The aim is to identify, among 14 crystals of space group Pm, one with an effective electron mass of 0.23 mₑ within 0.02 mₑ, and to this end the candidates are calculated one at a time with PBEsol in VASP. Previous calculations supply the minimum direct gap of all candidates considered here, which are listed in the following table.

\begin{tabular}{lr}
\hline
candidate & minimum direct gap (eV) \\
\hline
Hf2SiSnO8 & 2.74 \\
ScAl3B4N8 & 2.27 \\
NaAgH2S2 & 1.58 \\
ZnGa2In2CdO8 & 0.86 \\
NaTlH2O2 & 2.31 \\
ScGaIn2N4 & 0.97 \\
Ga7BN8 & 2.20 \\
Rb2TaNbO6 & 2.45 \\
ScAl4Ga3N8 & 3.02 \\
Ga7BP8 & 0.92 \\
Sc2AlGa3N6 & 1.41 \\
Cd6TeSe3S2 & 0.31 \\
Al6GaInN8 & 2.45 \\
Be3CdTe2Se2 & 1.59 \\
\hline
\end{tabular}

Among crystals of space group Pm, a larger minimum direct gap has mostly gone together with a larger effective electron mass in earlier results, which provides a guide for the search.

The first candidate is ZnGa2In2CdO8, and its effective electron mass is calculated to be 0.17 mₑ.

The result lies below the target, so the next candidate should have a larger minimum direct gap. This is ScGaIn2N4, whose minimum direct gap is 0.97 eV, and it yields 0.17 mₑ.

This falls short of the target, and the search therefore turns to a crystal with a larger minimum direct gap, namely NaAgH2S2 (1.58 eV). Its result is 0.27 mₑ.

From a straight line through the last two results, the target should correspond to a minimum direct gap of roughly 1.34 eV, and the nearest remaining candidate, Sc2AlGa3N6 with 1.41 eV, gives 0.24 mₑ.

This is accordingly the crystal that the search set out to find.